## The pressure at which GaN (zinc blende) reaches a target volume per atom

We determine the pressure for which the volume per atom of GaN (zinc blende) equals 11.602 Å³ within 0.020 Å³, and we do so by running r2SCAN calculations in GPAW. We can only run the calculations at 0, 2, 4, 6 and 8 GPa.

We begin with a run at 0 GPa, which gives 11.696 Å³.

The current value is too high, and pressure lowers the volume per atom. The next setting is therefore 2 GPa. It returns 11.589 Å³.

The search stops here, with two runs in total, because this value matches 11.602 Å³ closely enough.

Interpolation between the runs places the exact value of 11.602 Å³ at about 1.76 GPa.